**Finding the pressure that gives CuAgPdSn (R3m) the wanted mean nearest-neighbour distance**

This memo describes a search for the pressure at which CuAgPdSn (R3m) has a mean nearest-neighbour distance of 2.615 Å, within 0.003 Å. Each run is a calculation with PET-OMAD-S in UPET 0.3.1. Only the settings 0, 3, 6, 9 and 12 GPa can be used for the calculations.

At 0 GPa, the first calculation gives 2.653 Å. With the result too high, the choice of the next setting follows from the fact that pressure usually brings the atoms closer together. Running 6 GPa gives 2.617 Å. The value falls within the tolerance of the target, which completes the search in two runs.